### Finding the biaxial strain in its plane that sets the band gap of Mo3Se5S (single layer)

This search determines the biaxial strain in its plane that brings the band gap of Mo3Se5S (single layer) to 1.57 eV (tolerance 0.01 eV). Each run is a PBEsol calculation in FLEUR MaX-R8.1. The structures had been relaxed with PBE before these calculations. Runs are available only at -0.75, 0, +0.75 and +1.5 %.

At 0 %, the starting point, the result is 1.50 eV.

The value falls short of the target. With a single point the direction is unknown, so the next run is at -0.75 %, giving 1.57 eV. The value falls inside the tolerance, and the search ends here.